Target: a density of 6.894 g/cm³ for ZrN (rock salt), to within 0.030 g/cm³, by varying the share of N replaced by C. Calculations were done with MACE-MPA-0 in MACE 0.3.16. We can carry out calculations at 0, 25, 50, 75 and 100 %, and at no other settings.

We started at 25 %, which gives 7.025 g/cm³. That is too high, and one run does not show which way to go, so we tried 0 % next, which gives 7.136 g/cm³.

Drawing a straight line through the last two results suggests about 55 %. The nearest setting we can use is 50 %, giving 6.880 g/cm³. This meets the target: 50 % gives 6.880 g/cm³, after three runs in all.